Screening crystals that contain titanium for a given minimum direct gap

The aim is to find, among 9 crystals that contain titanium, a crystal whose minimum direct gap is 0.469 eV to within 0.050 eV. The minimum direct gap was computed with PBE in VASP, one candidate at a time. The table below gives the formation energy for each candidate, as obtained in earlier calculations.

| candidate | structure | formation energy (eV/atom) |
|---|---|---|
| ZrTiGeO6 | P3m1 | -2.3531 |
| CaTiSeO2 | P3m1 | -2.4443 |
| Ti2SnO6 | C2 | -2.4567 |
| SrCaTi2O6 | Cmcm | -3.1509 |
| HfTi2O6 | P-3m1 | -2.9943 |
| TiC | P6_3mc | -0.3664 |
| Zr3TiO8 | Pmm2 | -3.2751 |
| TiSe2O6 | P2_1/c | -1.5316 |
| NaLaZrTiO6 | P2/m | -3.0926 |

Among crystals that contain titanium, a higher formation energy mostly goes with a smaller minimum direct gap, according to earlier results. This guides which candidate to try next.

The first candidate is Zr3TiO8, whose minimum direct gap comes out as 2.749 eV.

This is too high, so the next candidate should have a higher formation energy. We chose TiC, with a formation energy of -0.3664 eV/atom, which gives 0.488 eV.

That matches the target of 0.469 eV, so this is the crystal sought, found after two runs.